# Which of the sheets that contain magnesium has the wanted ionisation energy

This section searches 10 sheets that contain magnesium for an ionisation energy of 6.068 eV, with a tolerance of 0.090 eV. The calculations use PBE in VASP 6.6.1 and proceed candidate by candidate. The mean nearest-neighbour distance of each candidate has been calculated before. The table that follows reports these results.

| candidate | mean nearest-neighbour distance (Å) |
|---|---|
| MgSnBr6 | 2.67 |
| MgSnP2S6 | 2.20 |
| MgMnZn2Cl8 | 2.50 |
| MgHgCl4 | 2.57 |
| MgTiP2S6 | 2.17 |
| MgZnCl4 | 2.50 |
| Mg2Br3Cl | 2.63 |
| MgCdCl4 | 2.56 |
| Mg2GeSe6S | 2.46 |
| CaMgCl4 | 2.58 |

In earlier results for sheets that contain magnesium, the mean nearest-neighbour distance and the ionisation energy mostly rise together, so a larger mean nearest-neighbour distance points to a higher ionisation energy. This rule informs the choice.

The first candidate is MgHgCl4. Its ionisation energy comes out as 7.638 eV. This is too high, so a crystal with a smaller mean nearest-neighbour distance comes next. It is Mg2GeSe6S, with a mean nearest-neighbour distance of 2.46 Å, and it gives 6.071 eV. The tolerance is satisfied. The search ends with this crystal.